Calculations with r2SCAN+rVV10 in the unnamed code serve to establish the strain along [11-20] under uniaxial stress at which AlInP2 (R3m) attains a uniaxial stress of 2.05 GPa, within 0.20 GPa. The available runs are restricted to the settings -2.4, -1.2, +1.2 and +2.4 %.

The first run, at -2.4 %, gives -2.77 GPa.

As the current value is too low and more stretching needs more tensile stress, the search moves to -1.2 %. The result there is -1.35 GPa.

Drawing a straight line through the two most recent results gives about +1.7 % for the target. The run at +1.2 %, the nearest available setting, gives 1.29 GPa.

A straight line through the last two runs reaches the target at about +1.9 %. The nearest available setting is +2.4 %, which gives 2.51 GPa.

No available setting reproduces the target of 2.05 GPa within the tolerance. It lies between the results for the neighbouring settings +1.2 % and +2.4 %, of which +2.4 % is closer, with 2.51 GPa. Linear interpolation between the two gives about +1.9 %.